## Finding the biaxial strain in the (110) plane that gives NiCu3Ru (I4mm) the wanted density

We look for the biaxial strain in the (110) plane at which NiCu3Ru (I4mm) has a density of 9.820 g/cm³, within 0.009 g/cm³, and run PET-OMat-S calculations in UPET to find it. Only -2.4, -1.6, -0.8 and 0 % are available as settings for the runs.

Starting at 0 %, we obtain 9.643 g/cm³.

So far the result is too low. We know that stretching a crystal usually lowers its density, so the next run uses -0.8 % and gives 9.698 g/cm³.

A straight line through the last two runs reaches the target at about -2.57 %. The nearest available setting is -2.4 %, which gives 9.816 g/cm³.

That is within the tolerance, so no further runs are needed.